We search 13 crystals of space group Imm2 that contain oxygen for a density of 9.0 g/cm³, within 0.2 g/cm³. Candidates are calculated one by one with MACE-MPA-0 in MACE 0.3.16.

The table gives the known mean atomic mass of each candidate.

```
candidate      mean atomic mass (u)
BaSrTi2O6                        42
BaSn2PbO6                        68
ZrSi2GeO8                        29
ZnCdNiO3                         47
SrAl2SnO6                        36
Na2Bi2SeO3                       74
BaSr2CaZr4O12                    45
Rb2Al2As2O7                      37
KLaRu2O6                         48
SiGeSn2O8                        39
Hf2TiSnPb4O12                    77
Si3Ge2O10                        26
ZrAl2PbO6                        45
```

Earlier results for crystals of space group Imm2 that contain oxygen link the two properties: a higher mean atomic mass usually means a higher density. We use this to choose.

The first candidate is ZrAl2PbO6. Its density comes out as 6.8 g/cm³.

That is too low. So we take a crystal with a higher mean atomic mass: BaSn2PbO6, at 68 u. It gives 7.8 g/cm³.

The result falls short of the target, so a higher mean atomic mass is needed. Hf2TiSnPb4O12 has 77 u and gives 9.0 g/cm³.

So this crystal is the one. The search took three runs.